The task was to find which of 9 crystals of space group R3m had a minimum direct gap of 0.7 eV, within 0.1 eV. The minimum direct gap was calculated with G0W0@PBE in VASP for one candidate at a time. The geometries came from an earlier relaxation with PBEsol.

The known mean atomic mass of each candidate is given below.

| candidate | mean atomic mass (u) |
|---|---|
| GaBN2 | 27.1 |
| Si3Sn | 50.7 |
| SnPbTeSe | 133.1 |
| LiAlTe2 | 72.3 |
| GaAlN2 | 31.2 |
| LiAlS2 | 24.5 |
| AlTlAsP | 84.3 |
| LiAlSe2 | 48.0 |
| ScAlN2 | 25.0 |

Earlier results for crystals of space group R3m showed that those with a higher mean atomic mass mostly had a smaller minimum direct gap, and this guided the choice of candidates. ScAlN2 was taken first, and its minimum direct gap came out at 4.3 eV. That was too high, so a crystal with a higher mean atomic mass came next: AlTlAsP, whose mean atomic mass was 84.3 u. It gave 0.7 eV. That result matched 0.7 eV within the tolerance, so the search stopped after two runs.